Effect of thickness of a film with (110) faces on the surface energy of ZrPtSi (half-Heusler), with a target value in view

I search for the thickness of a film with (110) faces that brings the surface energy of ZrPtSi (half-Heusler) to 2.367 J/m² ± 0.007 J/m², calculating with PET-OMat-S+D3(BJ) in UPET. Runs are available at 4.3, 6.4, 8.6 and 10.7 Å and at no other settings.

Starting at 4.3 Å, I get 2.256 J/m². My first run used the setting at one end of the range, and its result came out too low. That leaves only settings on one side, so I ran 8.6 Å next, which gives 2.387 J/m². The results at 4.3 Å and 8.6 Å bracket the target. I try 6.4 Å in between and get 2.363 J/m². That is within the tolerance, so the search ends here.